The goal is a band gap of 0.514 eV for YPtSb (half-Heusler), within 0.009 eV. We look for the share of Y replaced by Sc that gives it. The runs use LDA in GPAW 26.7.0. There are runs at 0, 25, 50, 75 and 100 %. Those are the only settings we can use.

The search begins at 50 %, which gives 0.629 eV. That is too high. One run does not tell us which way to go, so we try 25 %. It gives 0.617 eV. Still short of the target, though moving the right way. At 0 % we get 0.509 eV. That result falls inside the tolerance. The search ends here, with three runs in total.